At which biaxial strain in the (001) plane does TaCrN2 (P4/mmm) have a net spin moment per atom of 0.730 μB? A deviation of up to 0.002 μB is accepted. The search uses HSE06 calculations run in VASP. The geometries come from a prior relaxation with PBEsol. The set of accessible settings is limited to 0, +1.5, +3 and +4.5 %.

At 0 %, the first run gives 0.609 μB. Run 1 used the outermost setting. The value was below the target. Settings past this end do not exist. The search therefore continues inward with +1.5 %. This run gives 0.723 μB. The result moved toward the target but did not reach it. So the search continues to +4.5 %. It gives 0.744 μB. By a straight line through the last two points, the target lies near +2.5 %. +3 % is the nearest setting available. It yields 0.729 μB. The target of 0.730 μB is met within the tolerance. The search stops here.